Volume per atom of HfN (rock salt) as a function of strain along [001] under uniaxial stress

Target: a volume per atom of 11.725 Å³ ± 0.020 Å³ for HfN (rock salt). Parameter varied: strain along [001] under uniaxial stress. Method: optB86b-vdW, VASP 6.6.1. Calculations can be carried out at the following settings only: 0, +1, +2 and +3 %.

The first run is made at 0 % and gives 11.514 Å³. The current result is too low. It is known that stretching a crystal usually gives it more volume, so the search moves to +2 %, where the value is 11.677 Å³. A straight line through the last two runs reaches the target at about +2.6 %. The nearest available setting is +3 %, which gives 11.761 Å³. The target of 11.725 Å³ falls between the results for +2 % and +3 %, which are neighbouring settings, and no available setting lies between them. Both results miss the tolerance. The better of the two is +3 %, with 11.761 Å³, and a straight-line estimate puts the target at about +2.6 %.